**Finding the biaxial strain in the (001) plane that gives Al3In2As4P (Imm2) a specified density**

At which biaxial strain in the (001) plane does the density of Al3In2As4P (Imm2) come to 4.213 g/cm³, within 0.006 g/cm³? Calculations with WC, carried out in SIESTA 5.4.2, are used to answer this. Runs are possible at 0, +1, +2 and +3 %, and at no intermediate or other setting.

At 0 %, the first calculation yields 4.304 g/cm³.

The result so far is too high, and since stretching a crystal usually lowers its density, the setting +1 % is the appropriate next step. It gives 4.266 g/cm³.

Drawing a straight line through the last two points puts the target near +2.4 %. The next run is therefore made at +2 %, the nearest available setting, and gives 4.231 g/cm³.

The last step went in the right direction but not far enough, so the next run is made further on, at +3 %. It gives 4.199 g/cm³.

The target of 4.213 g/cm³ lies between the results for +2 % and +3 %, which are neighbouring settings, but neither result is within the tolerance. The closer of the two is +3 %, with 4.199 g/cm³. A straight line between the two results reaches the target at about +2.6 %.